Starting from 16 crystals that contain copper, candidates were calculated one by one with CHGNet 0.3.0 in the chgnet package to find one with a volume per atom of 14.14 Å³, within 0.50 Å³. The mean atomic mass of every candidate was already known and is listed below.

\begin{tabular}{lr}
\hline
candidate & mean atomic mass (u) \\
\hline
NiCuO4 (Imma) & 31.0 \\
Ga2CuAgSe4 (I-4) & 78.3 \\
BaCu2As2 (I4/mmm) & 82.9 \\
LaNiCu4 (Cmmm) & 75.3 \\
CuMoF6 (R-3) & 34.2 \\
Mg6CuSn (Amm2) & 41.0 \\
Co2Cu4PdPt (P4mm) & 84.2 \\
Cu3O4 (Fd-3m) & 36.4 \\
SrCu2Sb2 (P4/nmm) & 91.6 \\
NiCu (P4/mmm) & 61.1 \\
CuAu (Pmma) & 130.3 \\
YTi4Cu3O12 (Im-3) & 33.1 \\
Cu2GeS3 (Cc) & 49.3 \\
ZnCu2SnTe3S (P1) & 90.8 \\
NiCu3 (R-3m) & 62.3 \\
V2CuO6 (C2/m) & 29.0 \\
\hline
\end{tabular}

Earlier results for crystals that contain copper showed that those with a higher mean atomic mass mostly had a larger volume per atom. This guided the choice of candidates. First, ZnCu2SnTe3S was calculated, giving 27.10 Å³. To bring the value down, a lower mean atomic mass was needed. V2CuO6, with a mean atomic mass of 29.0 u, came next and gave 12.69 Å³. The straight line through the two latest results met the target at a mean atomic mass of about 35.2 u, and CuMoF6, at 34.2 u, was the nearest candidate left. It gave 13.83 Å³. The value was within the tolerance, so this crystal was taken as the result of the search.